# Locating a crystal with a given effective hole mass among crystals that contain chromium

Using PBEsol in VASP, we calculate the effective hole mass of 12 crystals that contain chromium one at a time until one comes to 1.699 mₑ, within 0.050 mₑ.

The following table collects the band gap of the candidates, as found in earlier calculations.

```
candidate   structure  band gap (eV)
Rb4CrS4         P-43m           0.52
MgCr4CdSe8      F-43m           0.43
MgCrO4           Cmcm           2.31
Na2CrO4          Cmcm           2.75
ZnCr2O4      I4_1/amd           1.22
Mg2CrWO8         Amm2           2.59
Li4CrMoO8        Amm2           2.74
MgCr2O4      I4_1/amd           1.37
Na3LiCr2O8       Amm2           2.67
Li2CrO4          Cmcm           2.41
CrAgS2           R-3m           0.61
NaLi3Cr2O8       C2/m           2.50
```

We choose with a rule drawn from earlier results for crystals that contain chromium: a larger band gap mostly means a larger effective hole mass.

The search begins with Na2CrO4, which gives 3.344 mₑ. The result lies above the target. We therefore move to MgCr4CdSe8, with a smaller band gap of 0.43 eV, and obtain 1.681 mₑ. This is the crystal we were looking for, and the search ends here.